Which of 8 crystals of space group R3 comes to a mean nearest-neighbour distance of 2.561 Å, within 0.007 Å, is found by calculating the candidates one after another with MACE-MPA-0 in MACE. We already know the mean atomic mass of all candidates. The table lists it.

| candidate | mean atomic mass (u) |
|---|---|
| TaNbAg2O6 | 58.6 |
| YTiAl2O6 | 28.7 |
| Al4Ga3InO12 | 31.2 |
| TiZn2SnO6 | 39.3 |
| Y2ScAlO6 | 34.6 |
| La2MgHfO6 | 57.7 |
| AlIn3O6 | 46.7 |
| ScAl2GaSe6 | 64.2 |

The choice of candidates is guided by what earlier results show for crystals of space group R3: a higher mean atomic mass usually comes with a larger mean nearest-neighbour distance.

1. First in line is Al4Ga3InO12, with a result of 1.909 Å.
2. To bring the value up toward the target, we take ScAl2GaSe6, with a higher mean atomic mass of 64.2 u. Its result is 2.561 Å.

This result is within the tolerance, and so this crystal is the answer to the search.